**Choice of share of Ni replaced by Co for a target density in Ni3Sn2S2 (R-3m)**

The question is which share of Ni replaced by Co gives Ni3Sn2S2 (R-3m) a density of 7.58 g/cm³, allowing a deviation of 0.02 g/cm³. I answer it with VASP, at the PBEsol level. Calculations can be done at 0, 33.3, 66.7 and 100 % and at no other settings.

The first run, at 66.7 %, gives 7.47 g/cm³. Too low. To find the direction I need a second point, and at 0 % I obtain 7.17 g/cm³. A straight line through the last two runs reaches the target at about 91 %. The nearest setting available is 100 %, which gives 7.57 g/cm³. With this value inside the tolerance, the search is complete after three runs.

For reference, here are all the runs described so far, in the order they were made.

| share replaced (%) | density (g/cm³) |
|---|---|
| 66.7 | 7.47 |
| 0 | 7.17 |
| 100 | 7.57 |